Matching a required Young's modulus among crystals with the antifluorite structure

Task: find which of 13 crystals with the antifluorite structure has a Young's modulus of 266.17 GPa, within 10.00 GPa. Young's modulus is calculated one candidate at a time with PBEsol in Quantum ESPRESSO 7.5.

The candidates and their volumes per atom, from earlier calculations:

| candidate | volume per atom (Å³) |
|---|---|
| Be2C | 6.7 |
| K2S | 32.5 |
| Ir2Sb | 18.0 |
| Al2Cu | 15.6 |
| Ti2Ni | 16.0 |
| Al2Pd | 17.0 |
| Al2Co | 14.6 |
| Na2S | 23.0 |
| Al2Ru | 16.4 |
| Be2B | 7.9 |
| K2Te | 43.7 |
| Li2S | 15.1 |
| Cu2C | 9.9 |

For crystals with the antifluorite structure, earlier results link a larger volume per atom to a lower Young's modulus in most cases. This trend guides which candidate comes next.

First run: Ti2Ni, giving 31.19 GPa. Be2B follows, chosen for its smaller volume per atom of 7.9 Å³. Result: 273.02 GPa. With this result inside the tolerance, this crystal is the answer. The search ends.